# Finding the pressure at which MoPbO3 (cubic perovskite) reaches a target maximum zone-centre phonon frequency without LO shift

We sought the pressure at which the maximum zone-centre phonon frequency without LO shift of MoPbO3 (cubic perovskite) reaches 578.92 cm⁻¹, within 2.00 cm⁻¹, using PBE calculations in SIESTA. Within this study, runs can be made at 0, 2, 4 and 6 GPa and at no other setting.

Our initial setting of 0 GPa gives 543.57 cm⁻¹.

2 GPa was tried next, because the first run, made at the end of the range of settings, gave a value that was too low and left candidates on one side only. It gave 562.25 cm⁻¹.

At 4 GPa, the setting closest to the linear estimate of 3.8 GPa, the result is 578.42 cm⁻¹.

The target is thus reached at 4 GPa, with 578.42 cm⁻¹, after three runs.